This record covers a search among 10 crystals that contain zirconium for a mean nearest-neighbour distance of 1.9434 Å within 0.0200 Å. The mean nearest-neighbour distance of each candidate was calculated individually, using MACE-MPA-0 in MACE.

The table below gives the known mean atomic mass for every candidate.

```
candidate	structure	mean atomic mass (u)
Zr2PC	P4/mmm	56
ZrHf2TiO8	Imm2	52
KZrTiBiO6	Cm	48
NaLuZr2O6	Fm-3m	48
ZrVS4	Pc	45
ZrTi2Si3O12	P1	26
Zr3TiO8	Pm-3m	37
Zr3CN2	I4/mmm	52
ZrAlInNi2	Cmmm	70
ZrTaVSi6	P2	55
```

Earlier results for crystals that contain zirconium showed that those with a higher mean atomic mass mostly had a larger mean nearest-neighbour distance. This trend was used to choose the next candidate.

1. The search started with Zr2PC, which gave 2.5125 Å.
2. With the result too high, the search moved to a lower mean atomic mass: Zr3TiO8 (37 u), which gave 2.1747 Å.
3. To bring the value down, a lower mean atomic mass was needed. ZrTi2Si3O12, at 26 u, was calculated and returned 1.6916 Å.

The search ended without a match. Based on the results so far and the rule that guided the search, the wanted crystal was expected to have a mean atomic mass between 26 u and 37 u, but none of the untried candidates fell in that range. The closest result was that of Zr3TiO8, at 2.1747 Å.